Task: among 11 crystals that contain niobium, find one with a density of states near the Fermi level of 0.37 states/eV per atom ± 0.02 states/eV per atom. Candidates are calculated one by one with LDA in SIESTA.

Candidates and their mean atomic masses, known in advance:

| candidate | structure | mean atomic mass (u) |
|---|---|---|
| NbW6 | C2/m | 170.85 |
| NbW | Fd-3m | 138.37 |
| Nb3Ge2SnC2 | P3m1 | 70.84 |
| NbRuN2 | P3m1 | 55.50 |
| NbSbP2Cl2 | P-6m2 | 57.92 |
| NbMoN2 | P-3m1 | 54.22 |
| Ti2Ta2NbC5 | R3m | 61.06 |
| Nb3IrSi4 | Pm | 72.91 |
| Nb2Si3C5 | R3m | 33.01 |
| TaNbRu2 | P4/mmm | 119.00 |
| TaNbGe2 | R-3m | 104.78 |

For crystals that contain niobium, a higher mean atomic mass has mostly been found together with a higher density of states near the Fermi level in earlier results. The next candidate was selected on this basis. TaNbGe2 is calculated first: 0.64 states/eV per atom. The value exceeds the target. A lower mean atomic mass is chosen, that of Nb2Si3C5 (33.01 u), giving 0.25 states/eV per atom. Linear estimate: mean atomic mass about 55.09 u. The closest remaining candidate is NbRuN2, at 55.50 u. Result: 0.40 states/eV per atom. From a straight line through the latest two points, a mean atomic mass of about 51.00 u is expected. NbMoN2 (54.22 u) is calculated next: 0.37 states/eV per atom. With this result the search ends, since this crystal is the one being looked for.